The question is which of 9 crystals of space group P3m1 that contain arsenic has an isotopically pure lattice thermal conductivity at 300 K of 36.07 W/(m K), within 1.00 W/(m K). The isotopically pure lattice thermal conductivity at 300 K is calculated for one candidate at a time with PET-OMat-S+D3(BJ) in UPET.

The mean atomic mass, known beforehand for all candidates, is given in the table below.

```json
[
  {"candidate": "Al5GaAs6", "mean atomic mass (u)": 54.5},
  {"candidate": "Ga5InAs6", "mean atomic mass (u)": 76.1},
  {"candidate": "Al3As2P", "mean atomic mass (u)": 43.6},
  {"candidate": "Al2AsP", "mean atomic mass (u)": 40.0},
  {"candidate": "Al2InAs3", "mean atomic mass (u)": 65.6},
  {"candidate": "GaAlAs2", "mean atomic mass (u)": 61.6},
  {"candidate": "Ga4In2Sb3As3", "mean atomic mass (u)": 91.5},
  {"candidate": "Al2GaAs3", "mean atomic mass (u)": 58.1},
  {"candidate": "Al2BAs3", "mean atomic mass (u)": 48.3}
]
```

For crystals of space group P3m1 that contain arsenic, earlier results show that the isotopically pure lattice thermal conductivity at 300 K is mostly lower where the mean atomic mass is higher, so the search follows that trend.

The search begins with Al2InAs3, for which the isotopically pure lattice thermal conductivity at 300 K is 19.25 W/(m K). That is too low, so the next candidate should have a mean atomic mass that is lower: Al3As2P, with 43.6 u. It gives 50.10 W/(m K). A linear estimate from the last two results points to a mean atomic mass of roughly 53.6 u. The nearest remaining crystal is Al5GaAs6 (54.5 u), and its result is 41.40 W/(m K). From a straight line through the last two points, the target should lie at a mean atomic mass of around 61.2 u. GaAlAs2, at 61.6 u, is the closest of those left and gives 35.91 W/(m K). That matches the target of 36.07 W/(m K), and the search ends after four runs.